Question: what pressure gives Ta4VC5 (C2/m) a lattice parameter b of 3.097 Å, within 0.001 Å? The runs below use r2SCAN as implemented in VASP. Available settings: 0, 3, 6 and 9 GPa. Calculations at other settings are not possible.

I start at 0 GPa and obtain 3.123 Å.

Result so far: too high. It is known that pressure usually shortens the lattice parameters, which points to 3 GPa. That run gives 3.114 Å.

The linear estimate from the last two runs is about 8.7 GPa. I run the closest setting, 9 GPa, and get 3.097 Å.

This run, at 9 GPa with 3.097 Å, meets the target. I stop here after three runs.